We look for the share of Ni replaced by Pd at which Ni (fcc) has a transverse speed of sound of 2.89 km/s. A difference of 0.06 km/s is allowed. The runs use MEAM in LAMMPS. Only a fixed set of settings can be used. These are 0, 25, 50, 75 and 100 %.

The first setting is 75 %. It gives 2.24 km/s. Too low. With only one point, the direction is unclear. A run at 25 % gives 2.85 km/s. It is within the tolerance. So two runs were enough to reach the target.